Adjustment of biaxial strain in the (110) plane to reach a specified volume per atom for CoPt3 (Cu3Au type)

The biaxial strain in the (110) plane at which the volume per atom of CoPt3 (Cu3Au type) reaches 14.47 Å³, within 0.02 Å³, is determined from MEAM calculations performed with LAMMPS. The accessible settings were limited to -1, 0, +1 and +2 %, and no intermediate values were considered.

The first run, at 0 %, gives 14.34 Å³.

The value obtained so far was too low. Since stretching a crystal usually gives it more volume, the search was moved to +1 %, where 14.48 Å³ was obtained.

With this value, the target of 14.47 Å³ is reached within the tolerance after two runs, and the search was stopped.

By interpolating between the calculated points, a value of precisely 14.47 Å³ is expected near +0.93 %.